## Which of the point defects in crystals that contain indium had the defect formation energy we wanted

Among 10 point defects in crystals that contain indium, we looked for a crystal whose defect formation energy came to 1.592 eV, to within 0.300 eV, running PBEsol in Quantum ESPRESSO for one candidate at a time.

The table below gave the outward shift of the neighbours for every candidate, taken from earlier calculations.

| candidate | crystal structure | defect | mean outward shift of neighbours (Å) |
|---|---|---|---|
| GaInN2 | R3m | N vacancy (next to 3 Ga and 1 In), cell of 27 atoms | 0.048 |
| AlInAs2 | Cm | In vacancy (site 2 of 3), cell of 23 atoms | -0.379 |
| Al2GaInN4 | Pm | Al-on-In antisite, cell of 32 atoms | -0.195 |
| GaIn3As2P2 | Amm2 | As vacancy (next to 4 In), cell of 31 atoms | -0.379 |
| Ti2InC | P6_3/mmc | Ti vacancy, cell of 31 atoms | 0.090 |
| In4SbP3 | I-42m | P vacancy (site 2 of 2), cell of 31 atoms | -0.137 |
| YSc2InN4 | P2/m | In-on-Y antisite, cell of 32 atoms | -0.011 |
| Al2In2PN3 | Pm | In vacancy (next to 2 N and 2 P), −2.4% biaxial strain in the (001) plane, cell of 31 atoms | -0.293 |
| Ga5InN6 | P3m1 | Ga vacancy (site 2 of 5), cell of 35 atoms | 0.288 |
| ZnIn2Se4 | I-4 | Zn-on-In antisite (site 1 of 2), cell of 35 atoms | -0.142 |

Earlier work on point defects in crystals that contain indium had shown that a larger outward shift of the neighbours mostly meant a higher defect formation energy, so we chose accordingly.

First up was the Al-on-In antisite in Al2GaInN4. Its defect formation energy was -3.131 eV.

That was too low, so the next crystal had a larger outward shift of the neighbours. It was the Ga vacancy in Ga5InN6, with 0.288 Å, and it gave 7.672 eV.

Joining the last two results with a straight line, we put the target at an outward shift of the neighbours of roughly 0.016 Å. We took the In-on-Y antisite in YSc2InN4, the closest one left at -0.011 Å, and got 3.973 eV.

We drew a straight line through the last two points, which hit the target at an outward shift of the neighbours of about -0.203 Å. The closest remaining candidate was the Zn-on-In antisite in ZnIn2Se4 (-0.142 Å), and it came out at 0.865 eV.

From the last two results, a straight line gave about -0.111 Å as the outward shift of the neighbours to aim for. Among the remaining crystals the P vacancy in In4SbP3 was closest, at -0.137 Å, and it gave 2.166 eV.

We stopped the search without a match. Going by the rule that guided it and what we had already computed, the outward shift of the neighbours had to land between -0.142 Å and -0.137 Å to reach 1.592 eV. No candidate we hadn't tried yet sat in that window. Of everything we ran, the P vacancy in In4SbP3 came closest, with 2.166 eV.